### Crystals that contain selenium screened for a given effective hole mass

This search looked among 10 crystals that contain selenium for one with an effective hole mass of 0.63 mₑ, within 0.02 mₑ, calculating one candidate after another with PBEsol in SIESTA 5.4.2. The table below lists the minimum direct gap of each candidate, taken from earlier calculations.

```
candidate     structure  minimum direct gap (eV)
Ag2SeC2SN2           Pm                     2.64
SrAg2Se2          P-3m1                     0.59
Y2SeO2            P-3m1                     2.56
CaZnCdSe3          P3m1                     1.11
Zn2Hg2SeS3         P3m1                     0.46
LuAgSe2      P2_12_12_1                     1.07
Mg2Zn5CdSe8         R3m                     1.09
KAu3Se2           P-3m1                     1.61
GePb4Te4Se          R3m                     0.55
Cd6TeSe5             R3                     0.64
```

The candidates were ordered using earlier results for crystals that contain selenium: in those, a larger minimum direct gap mostly meant a larger effective hole mass.

The first candidate was Mg2Zn5CdSe8, with an effective hole mass of 0.43 mₑ. This was too low, so a crystal with a larger minimum direct gap came next: Y2SeO2, whose minimum direct gap was 2.56 eV. It gave 0.63 mₑ. The target was met by Y2SeO2, at 0.63 mₑ, after two runs.